We look for the biaxial strain in the (10-10) plane at which Li8SnO6 (R-3) has a mean nearest-neighbour distance of 1.914 Å, within 0.002 Å. The runs use PBEsol in VASP. The available settings are -2, -1, 0, +1 and +2 %. No other settings can be run.

A first calculation at +2 % returns 1.938 Å.
So far the result is too high. We know that stretching a crystal usually moves its atoms apart. This points to +1 %, which gives 1.930 Å.
A straight line through the last two runs reaches the target near -1.0 %. The closest available setting is -1 %, which gives 1.913 Å.
This is within the tolerance, so the search ends.